I looked for a crystal among 9 crystals of space group Cmmm with a net spin moment per atom of 2.063 μB within 0.080 μB, calculating one candidate at a time with PBEsol in the unnamed plane-wave code. Earlier calculations already give the density of states near the Fermi level of every candidate. They are listed below.

```
candidate,DOS within 0.2 eV of the Fermi level (states/eV per atom)
VBiSe4,0.739
Fe4Co3Pt,0.884
VSbO4,0.520
CoW7,0.721
TaRuO4,0.642
Ni3Pd,1.625
Fe7Ni,1.146
BaCu3O4,0.323
VMnO4,0.481
```

For crystals of space group Cmmm, earlier results show a larger net spin moment per atom mostly in those with a higher density of states near the Fermi level. The search follows this.

1. For VMnO4, the first candidate, the result is 0.531 μB.
2. Too low. I moved to a higher density of states near the Fermi level with Fe7Ni (1.146 states/eV per atom), which gives 2.171 μB.
3. The result is above the target, so I took Fe4Co3Pt, with a lower density of states near the Fermi level of 0.884 states/eV per atom. It gives 2.016 μB.

This crystal is the one being sought, so the search ends after three runs.